**Locating a desired band gap among crystals that contain gallium**

Which of 12 crystals that contain gallium has a band gap of 1.5 eV, within 0.1 eV? Candidates were calculated one after another with optB88-vdW in VASP. Prior to these calculations, all structures were relaxed with PBEsol. The mean atomic mass of each candidate is already known and listed below.

<table>
<tr><th>candidate</th><th>structure</th><th>mean atomic mass (u)</th></tr>
<tr><td>Al3Ga3In2N8</td><td>Pm</td><td>39.5</td></tr>
<tr><td>GaInTeSe</td><td>Cm</td><td>97.8</td></tr>
<tr><td>AlGaIn2P4</td><td>Cm</td><td>56.3</td></tr>
<tr><td>Al3GaS6</td><td>R-3</td><td>34.3</td></tr>
<tr><td>Li2AlGaTe2Se2</td><td>P1</td><td>65.5</td></tr>
<tr><td>ScGaCu2O4</td><td>P-6m2</td><td>38.2</td></tr>
<tr><td>GaAlAs2</td><td>R3m</td><td>61.6</td></tr>
<tr><td>Ga2O3</td><td>R-3</td><td>37.5</td></tr>
<tr><td>LuAl2GaO6</td><td>C2/m</td><td>39.5</td></tr>
<tr><td>GaAgO2</td><td>P6_3/mmc</td><td>52.4</td></tr>
<tr><td>Ga2Tl2Te3Se</td><td>Fmm2</td><td>126.2</td></tr>
<tr><td>GaIn3O6</td><td>R3</td><td>51.0</td></tr>
</table>

The choice of the next candidate was based on earlier results for crystals that contain gallium, in which a higher mean atomic mass mostly accompanies a smaller band gap.

1. With GaAgO2 as the first candidate, the band gap is 0.8 eV.
2. Next, Ga2O3 was chosen for its lower mean atomic mass of 37.5 u, since the previous value was too low. It yields 2.8 eV.
3. Assuming a linear relation between the last two points, the target corresponds to a mean atomic mass of roughly 47.2 u. Among the candidates left, GaIn3O6 is closest at 51.0 u, and it yields 1.5 eV.

Since its value matches the target of 1.5 eV within the tolerance, this crystal is the one that was looked for.